### On finding a specified band gap among crystals of three elements

This section searches 11 crystals of three elements for a band gap of 0.4 eV within 0.1 eV, calculating one candidate at a time with PBEsol in GPAW 26.7.0. The structures used here are those obtained earlier by relaxation with r2SCAN.

The table below gives the known mean atomic mass of every candidate.

\begin{tabular}{lrr}
\hline
candidate & structure & mean atomic mass (u) \\
\hline
BeSiN2 & I-42d & 16.28 \\
InAuSe2 & I4/mcm & 117.43 \\
Zn6Se5S & Cm & 68.27 \\
Ta3VO10 & Pm & 53.84 \\
Al2AsP & P3m1 & 39.96 \\
HfSiSe & P4/nmm & 95.18 \\
Al5Ga3Sb8 & Cm & 82.38 \\
ZrPdTe4 & P-3m1 & 118.01 \\
TlAg3Se2 & C2/m & 114.32 \\
HfSi3O8 & Fmm2 & 32.56 \\
Na3AsS4 & I-42m & 34.02 \\
\hline
\end{tabular}

For crystals of three elements, previous calculations indicate that the band gap is mostly smaller where the mean atomic mass is higher. The candidates are selected on this basis.

Starting with HfSiSe, one obtains 0.0 eV.

Being below the target, the result points to a crystal with a lower mean atomic mass. For Al5Ga3Sb8, with 82.38 u, the calculation gives 0.4 eV.

The crystal thus meets the target of 0.4 eV, and no further candidate is examined.